## Searching among films that contain sodium for a set value of ionisation energy

The goal is to find, among 9 films that contain sodium, a crystal with an ionisation energy of 4.81 eV. A deviation of 0.06 eV is accepted. The ionisation energy of each candidate is computed separately with PBE+D3(BJ) in VASP. The geometries used here come from an earlier relaxation with PBE. The candidates and their band gaps, known from earlier calculations, are shown in the table below.

| candidate | crystal structure | film | band gap (eV) |
|---|---|---|---|
| CsNa2BO3(100) | Pmmn | 11.7 Å | 2.175 |
| K4NaCl5(100) | C2/m | 12.8 Å | 3.723 |
| NaGaSe2(101) | I4/mcm | 9.9 Å | 1.905 |
| Na3P(0001) | P6_3/mmc | 8.8 Å | 0.489 |
| Na2LiGaAs2(110) | Cmce | 13.9 Å | 0.709 |
| NaBiSeS(100) | Pmn2_1 | 8.4 Å | 0.622 |
| NaAgO(110) | half-Heusler | 6.0 Å | 0.457 |
| Na2ClF(110) | P4/mmm | 13.3 Å | 4.972 |
| Na2HgO2(110) | I4/mmm | 9.8 Å | 1.917 |

Within films that contain sodium, the band gaps and ionisation energies from earlier results mostly rise together. A larger band gap thus points to a higher ionisation energy. This guides which candidate is tried next.

Candidate one is Na2ClF(110). Its calculated ionisation energy is 6.69 eV. Too high, so we move to a smaller band gap. The candidate is CsNa2BO3(100), at 2.175 eV. The calculation yields 3.97 eV. The result falls short of the target. So we choose K4NaCl5(100), whose band gap is larger at 3.723 eV. Its result is 4.82 eV. This crystal fulfils the target of 4.81 eV. The search is complete.